## A crystal with the wanted elastic constant C11 among crystals of three elements

Which of these 12 crystals of three elements has an elastic constant C11 of 167.53 GPa, within 10.00 GPa? I calculated the elastic constant C11 one candidate at a time with PET-OMat-S in UPET 0.3.1. Earlier calculations give the mean nearest-neighbour distance of every candidate, listed below.

| candidate | structure | mean nearest-neighbour distance (Å) |
|---|---|---|
| FeCoN2 | P-4m2 | 1.825 |
| ZrAl2Cu | P4/nmm | 2.732 |
| V3C2F | P-4m2 | 2.127 |
| Co5NiCu2 | P4/mmm | 2.473 |
| Fe2CoNi2 | I4mm | 2.467 |
| GaIn3Sb4 | R3m | 2.805 |
| CdNi2Pb | P-6m2 | 2.654 |
| Ca3Gd2Mg3 | R-3m | 3.249 |
| MgGaNi2 | Heusler | 2.559 |
| Nb2BP | P6_3/mmc | 2.369 |
| La2CuAu | P4/mmm | 3.212 |
| InCuPd2 | I4/mmm | 2.762 |

The choice leans on earlier results for crystals of three elements, where a larger mean nearest-neighbour distance has mostly meant a lower elastic constant C11.

I started with V3C2F, which gives an elastic constant C11 of 327.62 GPa. That's too high, so next is a crystal with a larger mean nearest-neighbour distance: ZrAl2Cu, at 2.732 Å. It gives 152.22 GPa. A linear estimate from the two most recent results suggests a mean nearest-neighbour distance of approximately 2.679 Å. The nearest remaining candidate is CdNi2Pb, with 2.654 Å, which yields 161.78 GPa. That matches the target of 167.53 GPa, and the search is done after three runs.